# Which of the crystals that contain sulfur has the minimum direct gap we are after

Which of the 9 crystals that contain sulfur has a minimum direct gap of 4.14 eV, give or take 0.08 eV? I checked one candidate at a time with r2SCAN calculations in the unnamed code.

I have listed the formation energy for every candidate below, as known from earlier calculations.

```
candidate   structure  formation energy (eV/atom)
CsInS2         I4/mcm                     -1.1530
Li2GaInS4         I-4                     -1.1818
Zn3CdSe2S2       P3m1                     -0.8667
MgHg5S6            Cm                     -0.4615
Ca2MgS3            Cc                     -1.9772
CsInMoS4        F-43m                     -0.5927
Ca3GeS           Pnma                     -1.3386
CaWS4          I4_1/a                     -1.0914
Zn5Se4S           R3m                     -0.8692
```

To choose, I relied on what earlier results show for crystals that contain sulfur: where the formation energy is higher, the minimum direct gap is mostly smaller. Ca3GeS came first and gave 1.00 eV. Too low, so I picked Ca2MgS3, whose formation energy of -1.9772 eV/atom is lower. Its result was 4.09 eV. Since this is within the tolerance, this crystal is the answer, found after two runs.